This search goes through 11 films with (010) faces that contain nickel for a work function of 4.99 eV, within 0.03 eV. PBEsol calculations in VASP treat one candidate at a time.

Earlier calculations give the mean nearest-neighbour distance of each candidate:

```
candidate	crystal structure	film	mean nearest-neighbour distance (Å)
Ni2PtSi3(010)	–	10 Å, Pt at the surface	2.3264
Al3CoNi(010)	Imm2	7.3 Å	2.4062
CoNi3Si2(010)	P2_1/m	5.5 Å	2.2779
NiCu2Sn(010)	P2_1/m	4.3 Å	2.5209
NiPtSiGe(010)	P2_1/m	3.5 Å	2.2679
TiAl3NiPt(010)	Amm2	5.8 Å	2.5816
Fe4Ni(010)	Fmmm	5.9 Å	2.4026
TiNi(010)	P2_1/m	8.0 Å	2.4200
Ni2Pd3PtSi3(010)	Amm2	5.3 Å	2.3105
Zr2ZnAl2Ni(010)	C2/m	3.8 Å	2.5750
Al3NiRu2(010)	Cmmm	12.3 Å	2.5136
```

In earlier results for films with (010) faces that contain nickel, mean nearest-neighbour distance and work function mostly move in opposite directions. A candidate with a larger mean nearest-neighbour distance is therefore expected to have a smaller work function. First: Al3CoNi(010). Result: 4.52 eV. Too low. Next comes CoNi3Si2(010), with a smaller mean nearest-neighbour distance of 2.2779 Å. Result: 5.01 eV. This crystal meets the target of 4.99 eV, and the search ends after two runs.